Setting the density of states near the Fermi level of Nb5Co4W (P4/mmm) through the strain along [001] under uniaxial stress

The aim here is to find the strain along [001] under uniaxial stress at which Nb5Co4W (P4/mmm) has a density of states near the Fermi level of 1.07 states/eV per atom, within 0.01 states/eV per atom, using r2SCAN calculations in VASP 6.6.1. No intermediate settings are available, as runs are limited to -0.75, 0, +0.75 and +1.5 %.

A first calculation at 0 % returns 1.04 states/eV per atom. Too low. A single run cannot indicate the direction of change, so we try -0.75 % next, which gives 1.02 states/eV per atom.

The value has moved further from the target, so the search continues on the other side, at +0.75 %. The result is 1.07 states/eV per atom. That is within the tolerance of the target value, and no further runs are needed.